At which biaxial strain in the (001) plane does NiPtSi2 (Pmn2_1) reach a density of 9.698 g/cm³, within 0.010 g/cm³? We settle this with LDA calculations done in VASP. We can run the calculation at -2.4, -1.6, -0.8 and 0 %, but not at settings between these values.

At -1.6 %, the starting point, the result is 9.845 g/cm³. Our current value was too high. Physics helps here: stretching a crystal usually lowers its density. That fixes the side of the next setting, 0 %, and the run there gave 9.700 g/cm³. The value is within the tolerance, and we stopped the search at this point, after two runs in total.